# Search for a target minimum direct gap among crystals of space group I-42d

To find which of 8 crystals of space group I-42d has a minimum direct gap of 1.694 eV within 0.200 eV, candidates are calculated singly with r2SCAN in VASP 6.6.1. The crystal structures were relaxed beforehand with PBE. The mean atomic mass is already known for each candidate:

```
candidate	mean atomic mass (u)
SiO2	20
ScCuSe2	67
MnCdTe2	106
MnCdSe2	81
MgSiN2	20
MgCl2	32
MnCdS2	58
GeSiC2	31
```

Among crystals of space group I-42d, a higher mean atomic mass has mostly gone with a smaller minimum direct gap in earlier results. The search uses this to pick the next candidate.

A first calculation for SiO2 yields 6.343 eV. The result exceeds the target. MnCdSe2, whose mean atomic mass is higher at 81 u, follows and gives 1.779 eV. The search ends with MnCdSe2: its value of 1.779 eV meets the target after two runs.